The search covers 13 crystals of four elements and seeks a mean nearest-neighbour distance of 1.2016 Å, within 0.0300 Å, using SevenNet-l3i5+D3(BJ) in SevenNet 0.13.0 for one candidate after another. For every candidate, the mean atomic mass is already known and appears in the table.

```
candidate,structure,mean atomic mass (u)
Li2TaOF5,P3_1,33.98
MgZnH4O4,C2/m,15.77
BaSrSn2O4,P2_1,65.80
Zn2AlIn3O8,R-3m,45.01
Al5SbAs2P2,Imm2,46.85
BaScIO2,Cmcm,68.24
Ca2TiSiO6,P4/mmm,25.21
InCuP2Se6,P-31c,71.41
Hf2SiGeO8,I-4m2,48.81
KZr2AlO6,Pmmm,34.45
YScAl2N4,P4mm,30.48
MgSc2PbO6,Imm2,41.74
LaMgAlO4,Aem2,36.31
```

For crystals of four elements, earlier results link a higher mean atomic mass to a larger mean nearest-neighbour distance in most cases. The choice of the next candidate follows this trend.

A calculation for BaScIO2, the first candidate, gives a mean nearest-neighbour distance of 2.4700 Å. The value is too high, so MgZnH4O4, with a lower mean atomic mass of 15.77 u, comes next and gives 1.1993 Å. This crystal is the one the search looks for, so the search stops here.